What strain along [010] under uniaxial stress brings InBN2 (Cm) to the wanted density

Problem: find the strain along [010] under uniaxial stress for which the density of InBN2 (Cm) is 5.709 g/cm³, within 0.004 g/cm³. Method: calculations with LDA, carried out in CP2K. We are restricted to runs at 0, +1, +2 and +3 %.

The search begins with a run at 0 %, which gives 5.741 g/cm³.

The value so far is too high. Since stretching a crystal usually lowers its density, the next setting to try is +1 %, which gives 5.710 g/cm³. This meets the target of 5.709 g/cm³ within the tolerance, and the search ends.